Here the aim was a density of states near the Fermi level of 0.433 states/eV per atom, within 0.020 states/eV per atom, among 12 crystals that contain titanium. Each candidate was calculated in turn at the r2SCAN level in VASP 6.6.1.

Already known for all candidates, the mean atomic mass is shown below.

| candidate | structure | mean atomic mass (u) |
|---|---|---|
| TiMoN2 | P-3m1 | 42.96 |
| HfTiSiGe | Cmm2 | 81.77 |
| TiCr2Ge6 | C222 | 65.29 |
| Ti2Nb2Cu5Ag | P4mm | 70.71 |
| ZrHfTiN3 | Imm2 | 59.93 |
| TiVGe2 | Pmmm | 61.02 |
| TiSiGe | F222 | 49.53 |
| TiAs | P6_3/mmc | 61.39 |
| TiTaNbSi3 | I4mm | 67.66 |
| TiTaCo5Ru | Pmm2 | 78.07 |
| TiNbAlC | P-3m1 | 44.94 |
| TiAlIr4 | F-43m | 140.62 |

Earlier results for crystals that contain titanium show that those with a higher mean atomic mass mostly have a higher density of states near the Fermi level, and this trend guided the choice of candidates. We began with TiTaNbSi3, whose density of states near the Fermi level comes out as 0.587 states/eV per atom. Next, TiSiGe was chosen for its lower mean atomic mass of 49.53 u, since the previous value was too high. It yields 0.343 states/eV per atom. Assuming a linear relation between the last two points, the target corresponds to a mean atomic mass of roughly 56.22 u. Among the candidates left, ZrHfTiN3 is closest at 59.93 u, and it yields 0.385 states/eV per atom. With the value below the target, we turned to TiCr2Ge6, whose mean atomic mass is higher at 65.29 u, giving 0.429 states/eV per atom. This crystal is therefore the one sought, and the search ended after four runs.